Which strain along [010] under uniaxial stress brings the volume per atom of NaLiAs2Se4 (Cm) to 22.521 Å³, within 0.020 Å³? Calculations with PET-OMAD-S in UPET can answer this. Calculations can only be run at the following settings: -2, -1, 0, +1 and +2 %.

At 0 %, the calculation gives 22.408 Å³. Because stretching a crystal usually gives it more volume, and the current value is too low, the appropriate next step is +1 %. The run there gives 22.519 Å³. This lies within the tolerance, so the search ends here.